Search among crystals that contain nickel for a target formation energy

The aim was to find which of 10 crystals that contain nickel had a formation energy of −0.5265 eV/atom, within 0.0300 eV/atom. The formation energy was calculated with LDA in SIESTA 5.4.2 for one candidate at a time. Values of the mean nearest-neighbour distance for each candidate were available from earlier calculations and are listed in the following table.

| candidate | mean nearest-neighbour distance (Å) |
|---|---|
| Ni2PdRuSi4 (Pm) | 2.30 |
| In4NiAg6Au (Cm) | 2.79 |
| In2NiBi2 (I4mm) | 2.92 |
| CoNi3Si8 (P4/mmm) | 2.29 |
| Ni2PdIrSi4 (Pm) | 2.30 |
| LiGa2Ni (Heusler) | 2.50 |
| CoNiPt2 (P3m1) | 2.48 |
| CoNiPtSi6 (Imm2) | 2.32 |
| CoNiMo2Si2 (R-3m) | 2.36 |
| NiIr2 (Immm) | 2.58 |

The choice of candidates was guided by earlier results for crystals that contain nickel, in which the formation energy was mostly higher where the mean nearest-neighbour distance was larger.

CoNiPt2 was calculated first, and its formation energy was found to be 0.0512 eV/atom.

The value lay above the target, so the search moved to a smaller mean nearest-neighbour distance. For CoNi3Si8, with 2.29 Å, the calculation gave −0.5199 eV/atom.

The crystal was therefore the one sought, and the search concluded.